For CuPt3 (Pmmm), the pressure is varied until the mean nearest-neighbour distance comes within 0.0020 Å of 2.6900 Å, with each setting calculated in VASP at the PBE level. No setting other than 0, 2.5, 5, 7.5 and 10 GPa can be used in a run.

The first run is made at 0 GPa and gives 2.7102 Å.

The next setting is 2.5 GPa, since the value so far is too high and pressure usually brings the atoms closer together. The run with 2.5 GPa returns 2.7007 Å.

A linear estimate places the target at about 5.3 GPa. Since 5 GPa is the nearest setting available, the next run is made there, with a result of 2.6911 Å.

This result is accepted as within the tolerance, and the search is concluded.

All runs described above are listed in the table below in the order in which they were carried out.

```
pressure (GPa)  mean nearest-neighbour distance (Å)
0                                            2.7102
2.5                                          2.7007
5                                            2.6911
```